I looked for a crystal among 16 crystals that contain niobium with a formation energy of −1.56 eV/atom, within 0.05 eV/atom, calculating the formation energy for one candidate at a time with PET-OMat-S in UPET. The mean nearest-neighbour distance of each candidate is known from earlier calculations and is listed below.

| candidate | structure | mean nearest-neighbour distance (Å) |
|---|---|---|
| Sc2HfNbAg4 | Pmm2 | 2.914 |
| Ti3NbN4 | R-3m | 2.135 |
| TaNbRu2 | P4/mmm | 2.723 |
| Nb3VWC5 | R3m | 2.186 |
| Hf2Nb2VN5 | I4/mmm | 2.152 |
| TaNb5As6 | Amm2 | 2.639 |
| NbWSi2Ge2 | Cmmm | 2.698 |
| Ti4NbN5 | Immm | 2.124 |
| Li3NbTe2S2 | Cmm2 | 2.451 |
| Ta3Nb3PN5 | C2 | 2.223 |
| NbW2Si5Ge | Cm | 2.644 |
| ZrNb2CN2 | I4/mmm | 2.210 |
| Ta3NbB4 | Pm-3m | 2.302 |
| NbAsSe4 | Cmmm | 2.600 |
| HfTa4NbC6 | Cmmm | 2.242 |
| Ti3Nb3Al2C4 | P-3m1 | 2.273 |

To choose among the candidates, I relied on earlier results for crystals that contain niobium: in these, the formation energy is mostly higher where the mean nearest-neighbour distance is larger.

For the first candidate, TaNbRu2, the calculation gives −0.26 eV/atom. To bring the result down, I turned to Ti4NbN5, which has a smaller mean nearest-neighbour distance of 2.124 Å. Its result is −1.61 eV/atom. That is within the tolerance of the target, and I stopped the search at this crystal.